Search for a target density among crystals of space group I4/mmm

I go through 13 crystals of space group I4/mmm one by one, calculating the density with r2SCAN in the unnamed code, until one is within 0.40 g/cm³ of 9.65 g/cm³.

I already have the mean atomic mass for each of them:

| candidate | mean atomic mass (u) |
|---|---|
| CaPd2Ge2 | 79.64 |
| Rh | 102.91 |
| WSi2 | 80.00 |
| Ti | 47.87 |
| CsH | 66.96 |
| Eu | 151.96 |
| Ta3N | 139.21 |
| Te | 127.60 |
| MoSi2 | 50.71 |
| Ti3C | 38.90 |
| GaSi2 | 41.96 |
| LaAl2N3 | 39.15 |
| Na2PdH4 | 22.35 |

My choice follows earlier results for crystals of space group I4/mmm, in which a higher mean atomic mass mostly came with a higher density.

I start with Ti: 4.62 g/cm³.

Since the value is too low, I pick Rh, whose mean atomic mass is higher at 102.91 u. Result: 12.45 g/cm³.

The linear estimate from the last two results is a mean atomic mass of roughly 83.23 u. The closest remaining candidate is WSi2, at 80.00 u. Result: 9.90 g/cm³.

This crystal meets the target of 9.65 g/cm³, and the search is over.